### Finding a crystal with a set electron affinity among films with (100) faces

Aim: among 13 films with (100) faces, find one with an electron affinity of 1.594 eV (tolerance 0.100 eV). Each candidate is calculated in turn with PBEsol, using GPAW.

Band gap for each candidate, from earlier calculations:

```
candidate         crystal structure             film  band gap (eV)
Ga3In2As5(100)                   C2           13.9 Å          0.828
SrBrF(100)                   P4/nmm           10.5 Å          4.269
SnO2(100)                      I4/m           10.7 Å          0.820
Si3GeC2(100)                   Imm2            6.4 Å          0.343
In2PBr(100)                  Pmn2_1            4.1 Å          0.806
Sc2GeTe2Se2(100)               Imm2            5.6 Å          0.533
BPS4(100)                       I-4           13.2 Å          2.178
ScAlAsP(100)                 Pmn2_1            6.1 Å          0.834
HfO2(100)                  P4_2/nmc           10.7 Å          3.690
SrZrO3(100)                    Pnma            8.7 Å          3.570
SiGe3(100)                     C2/m  6.5 Å, H-capped          1.019
KLiZnS2(100)                  I-4m2            3.9 Å          2.606
ZrO2(100)                    Pca2_1            5.3 Å          3.721
```

In earlier results for films with (100) faces, a smaller electron affinity was mostly found together with a larger band gap. This steers the choice.

The first crystal calculated is BPS4(100), giving 3.423 eV.

Going to a larger band gap because the value is too high: SrBrF(100), band gap 4.269 eV, result 1.545 eV.

Match found: this is the crystal that was looked for. Search closed.